At which isotropic strain does the minimum direct gap of Li2S (antifluorite) reach 4.21 eV, within 0.03 eV? I answer this with PBEsol calculations in the unnamed code. You can choose among -1.5, 0, +0.5, +2 and +3 %, since these are the settings at which runs can be done.

I start at +0.5 % and get 4.14 eV.

The value is below the target. With a single run I cannot tell the direction, so I try −1.5 % next and get 4.45 eV.

I fit a straight line to the last two runs and read off about +0.05 %. The run at 0 %, the nearest available setting, gives 4.21 eV.

That is within the tolerance, which ends the search.